We search 14 crystals that contain tin for an effective hole mass of 1.3 mₑ, allowing a deviation of 0.1 mₑ. The calculations, one candidate at a time, use r2SCAN in VASP 6.6.1. The table below lists the band gap of every candidate, taken from earlier calculations.

```
candidate                  band gap (eV)
HfSnO3 (cubic perovskite)          2.133
CaTi2SnO6 (P4mm)                   1.311
HfSnO4 (Cmmm)                      3.032
CsSnI2Br (Imma)                    0.460
CdSnP2 (P-4m2)                     0.314
Zr3TiPd4Sn4 (P-43m)                0.570
SiGe2SnO8 (Pmmn)                   2.570
Sn3As4 (P-43m)                     0.761
ZrHfSn2O6 (P4mm)                   1.644
Cd2SiSnP4 (I-4)                    1.591
Sc2SnPbO6 (R3)                     2.787
GeSn3O8 (Pmmm)                     1.538
CdSnS2 (P-4m2)                     0.851
ZrHfSnO6 (P3m1)                    3.330
```

The choice of candidates is guided by earlier results for crystals that contain tin, in which a larger band gap mostly comes with a larger effective hole mass.

We start with Sn3As4, whose effective hole mass comes out as 0.4 mₑ. Because the value is below the target, we look for a larger band gap and take HfSnO3 (2.133 eV). Its result is 0.4 mₑ. Since we are below the target, the next candidate should have a larger band gap. We choose HfSnO4, whose band gap is 3.032 eV, and get 1.7 mₑ. From the last two results, a linear estimate gives a band gap of roughly 2.755 eV. Among the candidates left, Sc2SnPbO6 is nearest with 2.787 eV. The result is 2.7 mₑ. The result for Sc2SnPbO6 moved away from the target, against the rule of thumb, so the band gap is not all that counts. We continue the search. Since we are above the target, the next candidate should have a smaller band gap. We choose SiGe2SnO8, whose band gap is 2.570 eV, and get 1.4 mₑ. This is the crystal we wanted, found after five runs.